# Finding the pressure at which HfTiN2 (P4/mmm) reaches a target volume per atom

Target: a volume per atom of 10.146 Å³ for HfTiN2 (P4/mmm), within 0.020 Å³. Setting to vary: pressure. Each value is calculated with PBEsol in VASP 6.6.1. Only 0, 2.5, 5, 7.5 and 10 GPa can be used as settings.

Starting at 0 GPa gives 10.446 Å³.

So far the value is too high. Physics helps here: pressure lowers the volume per atom. The next run therefore uses 5 GPa and gives 10.273 Å³.

From the last two runs, a linear estimate gives about 8.7 GPa. The closest setting we can use is 7.5 GPa. This gives 10.192 Å³.

A straight line through the last two runs reaches the target at about 8.9 GPa. The nearest available setting is 10 GPa. It gives 10.114 Å³.

No setting meets the target. 7.5 GPa and 10 GPa are neighbours, and 10.146 Å³ lies between their results. Neither result is within the tolerance. The closest is 10 GPa, with 10.114 Å³. A straight line between the two results reaches 10.146 Å³ at about 9.0 GPa.

Table of runs, in the order made:

```
pressure (GPa)  volume per atom (Å³)
0                             10.446
5                             10.273
7.5                           10.192
10                            10.114
```